For CaMn2Sb2 (P-3m1), we look for the biaxial strain in the (0001) plane that gives a volume per atom of 23.77 Å³ within 0.03 Å³. The volume per atom is calculated with PBEsol, using VASP 6.6.1. The available settings are -2.4, -1.6, -0.8 and 0 %. Values between them cannot be run.

Run 1 is at 0 % and gives 24.21 Å³. The next run uses −1.6 % and gives 23.79 Å³. This choice follows from two facts: the value so far is too high, and stretching a crystal usually gives it more volume. This lies within the tolerance around the target, and the search is complete after two runs.